Search among films that contain nickel for a crystal with a prescribed maximum atomic spin moment

The question addressed was which of 13 films that contain nickel attains a maximum atomic spin moment of 3.73 μB, within 0.10 μB. The maximum atomic spin moment was calculated successively for single candidates, using PBE with VASP. The candidates are listed below together with their density of states near the Fermi level, taken from earlier calculations.

| candidate | crystal structure | film | DOS within 0.2 eV of the Fermi level (states/eV per atom) |
|---|---|---|---|
| MnFeCoNi(110) | P4mm | 8.2 Å | 0.7 |
| Ni2AgAu(010) | C2/m | 5.5 Å | 1.4 |
| MnNi(110) | P4/mmm | 12.5 Å | 0.6 |
| NiPdPt2(110) | Pmmm | 8.9 Å | 1.7 |
| FeNi(110) | P4mm | 7.1 Å | 1.0 |
| Ni3Pd2(110) | I4/mmm | 5.7 Å | 1.7 |
| Fe2Ni(110) | I4/mmm | 7.0 Å | 1.1 |
| Fe2CoNi3(100) | C2 | 6.1 Å | 1.2 |
| MnNiSb(110) | half-Heusler | 8.4 Å | 0.3 |
| Ni2CuIr(110) | Pmmm | 6.4 Å | 1.6 |
| CoNiPd(100) | I4mm | 6.6 Å | 1.2 |
| FeNi6Pt(111) | – | 8 Å, Fe at the surface | 1.4 |
| FeNi3(111) | Cu3Au type | 10.2 Å | 0.9 |

Since, for films that contain nickel, a higher density of states near the Fermi level has mostly been accompanied by a smaller maximum atomic spin moment in earlier results, candidates are chosen with this in view.

The first candidate was Ni2AgAu(010), for which a maximum atomic spin moment of 0.65 μB was obtained. The value falls short of the target. Accordingly, MnNiSb(110), whose density of states near the Fermi level is lower at 0.3 states/eV per atom, was calculated next and yielded 3.84 μB. A result above the target was obtained, so MnNi(110) was selected, having a higher density of states near the Fermi level of 0.6 states/eV per atom. The calculation gave 3.74 μB. The value of 3.74 μB for MnNi(110) satisfies the target of 3.73 μB. This concluded the search after three runs.